Among 13 crystals that contain gallium, we want one whose minimum direct gap is 1.17 eV, within 0.20 eV. The minimum direct gap comes from HSE06 calculations in VASP 6.6.1, one crystal at a time. Before these calculations, the structures were relaxed with a different method, r2SCAN.

We already know the mean atomic mass of all candidates. The table gives it.

```
candidate          mean atomic mass (u)
GaInSe2 (I222)                    85.62
YGaInN3 (Imm2)                    52.58
AlGa4Sb2As3 (R3m)                 77.42
LiGaMo2O8 (P-1)                   33.05
GaIn2AsP2 (P3m1)                  72.71
Ga2In6Te7S (Amm2)                109.60
GaInAu2S4 (I-42m)                 88.34
Al3Ga2As4P (Imm2)                 55.11
GaBN2 (P-4m2)                     27.14
AlGaPN (Pmc2_1)                   35.42
Ga5SbAs3P (Cm)                    72.61
Ga3SbAs2 (I-4m2)                  80.13
GaInS3 (P6_3/mmc)                 56.14
```

Which candidate comes next? For crystals that contain gallium, earlier results help. A higher mean atomic mass there mostly means a smaller minimum direct gap.

The first candidate is Al3Ga2As4P. The calculation gives 2.08 eV. This is too high. So we pick a crystal with a higher mean atomic mass: Ga5SbAs3P, with 72.61 u. It gives 1.26 eV. This value is close enough to 1.17 eV. We have found our crystal.